My goal was to find, among 12 crystals that contain bismuth, one whose formation energy comes to -1.5187 eV/atom within 0.0800 eV/atom. I ran SevenNet-0 calculations in SevenNet for one candidate at a time.

For each candidate, the volume per atom is known from calculations done before:

| candidate | volume per atom (Å³) |
|---|---|
| SrBi2Se6 (P-31m) | 32.7 |
| LiHf2BiO6 (P4/mmm) | 13.7 |
| GeBiSbSe4 (I-4m2) | 28.0 |
| AlIn4BiP4 (Cm) | 27.5 |
| Na6BiSbO8 (P2) | 13.2 |
| YPb2BiO6 (P4/mmm) | 16.4 |
| ScTiBi2O6 (R3) | 13.4 |
| BaLiBi (P-62m) | 35.4 |
| InBiSeO2 (I4mm) | 17.6 |
| Ca2TaBiO6 (P4/mmm) | 15.1 |
| KSrHfBiO6 (P4/nmm) | 14.8 |
| Ba3SrBiSb (Imm2) | 43.7 |

Among crystals that contain bismuth, a larger volume per atom has mostly gone with a higher formation energy in earlier results. I let that steer which candidate to try.

For ScTiBi2O6, my first calculation, I got -2.2453 eV/atom.

As the last result was too low, the search moved to a larger volume per atom and took AlIn4BiP4 (27.5 Å³), giving -0.1876 eV/atom.

A linear estimate from the two latest results gives a volume per atom near 18.4 Å³. I picked InBiSeO2, whose volume per atom of 17.6 Å³ is closest, and found -1.0607 eV/atom.

The result exceeded the target, and a candidate with a smaller volume per atom was chosen, LiHf2BiO6 at 13.7 Å³. This gave -2.5899 eV/atom.

A straight line through the last two results puts the target at a volume per atom of about 16.4 Å³. Of the crystals left, YPb2BiO6 comes nearest (16.4 Å³), and it gave -1.5108 eV/atom.

So this is the crystal I was looking for, and I stopped after five runs.